AlInB2P4 (Amm2): adjusting strain along [001] under uniaxial stress to reach a required volume per atom

Problem: determine the strain along [001] under uniaxial stress that gives AlInB2P4 (Amm2) a volume per atom of 16.61 Å³ ± 0.01 Å³. Method: PET-MAD-S 1.6+D3(BJ), as run in UPET 0.3.1. Calculations are available only at the following settings: -1, 0, +1 and +2 %.

Starting at 0 %, the calculation gives 16.55 Å³.

The current value is too low, and stretching a crystal usually gives it more volume. Accordingly, +2 % is chosen next. It gives 16.68 Å³.

A straight line through the last two runs reaches the target at about +0.9 %. The nearest available setting is +1 %, which gives 16.61 Å³.

This meets the target of 16.61 Å³ within the tolerance. The search is complete.